At which biaxial strain in the (0001) plane does the minimum optical phonon frequency of AgSbTeSe (P3m1) reach 38 cm⁻¹, within 1 cm⁻¹? Answered by MACE-MPA-0 calculations in MACE 0.3.16. Choice of setting is restricted to -2, -1, 0, +1 and +2 %.

Run 1, at 0 %, gives 45 cm⁻¹. Above target, direction unknown. Second run at -2 %: 49 cm⁻¹. Wrong way. Going to the other side, at +1 %: 42 cm⁻¹. A straight line through the last two runs reaches the target near +2.7 %. The nearest available setting is +2 %, which gives 39 cm⁻¹. This is within tolerance, and the search ends after four runs.